Target: a transverse strain of 0.18 % (within 0.03 %) for BP (zinc blende). The strain along [111] under uniaxial stress is varied and each setting is calculated with GFN1-xTB in tblite. Calculations are available only at -2.4, -1.2, +1.2 and +2.4 %.

At -2.4 %, the starting point, the result is 0.34 %. So far the value is too high. It is known that a crystal that is stretched in one direction usually shrinks across it. Accordingly +1.2 % is tried next and yields -0.16 %. A straight line through the last two runs reaches the target at about -1.2 %. The nearest available setting, -1.2 %, gives 0.16 %. The result lies within the tolerance, and the search stops here.